For ZrTiO4 (P2/c), I determine with PBE calculations in the unnamed plane-wave code the biaxial strain in the (010) plane at which the density comes to 4.289 g/cm³ within 0.005 g/cm³. I could only run calculations at -1, 0, +1 and +2 %, so the answer is restricted to these settings.

At +2 %, the first calculation yields 4.220 g/cm³. At this point my result was too low. It is known that stretching a crystal usually lowers its density, so the next setting I chose was +1 %, and it yielded 4.253 g/cm³. A linear estimate from the last two points gives about -0.1 %. I therefore run at 0 %, the nearest available setting, and get 4.287 g/cm³. This matches the target of 4.289 g/cm³ within the tolerance, so I stopped the search after three runs.